### Matching a target minimum optical phonon frequency within crystals with the half-Heusler structure

Among 11 crystals with the half-Heusler structure, we look for one with a minimum optical phonon frequency of 314.07 cm⁻¹ within 9.00 cm⁻¹, calculating candidates one at a time with PET-OMat-S+D3(BJ) in UPET.

Previously calculated mean nearest-neighbour distances of the candidates are given in the table below.

```
candidate  mean nearest-neighbour distance (Å)
LiInC                                    2.321
LiMgP                                    2.555
YNiBi                                    2.772
NbRuBi                                   2.711
ZrPtGe                                   2.661
LiGaC                                    2.130
HfNiSn                                   2.617
LiZnN                                    2.101
LuNiP                                    2.501
VCoSi                                    2.322
TiCoBi                                   2.579
```

For crystals with the half-Heusler structure, earlier results indicate that the minimum optical phonon frequency is mostly lower where the mean nearest-neighbour distance is larger. This guides the choice.

For the first candidate, TiCoBi, the minimum optical phonon frequency is 214.64 cm⁻¹. The value falls short of the target, so LiInC, with a smaller mean nearest-neighbour distance of 2.321 Å, comes next and gives 376.96 cm⁻¹. From the last two results, a straight line suggests a mean nearest-neighbour distance of about 2.421 Å. LuNiP, with 2.501 Å, is nearest among the rest and gives 219.54 cm⁻¹. A linear estimate from the last two results places the target at a mean nearest-neighbour distance of about 2.393 Å. The closest remaining candidate is VCoSi, at 2.322 Å, which gives 313.62 cm⁻¹. This is within tolerance: VCoSi gives 313.62 cm⁻¹, found in four runs.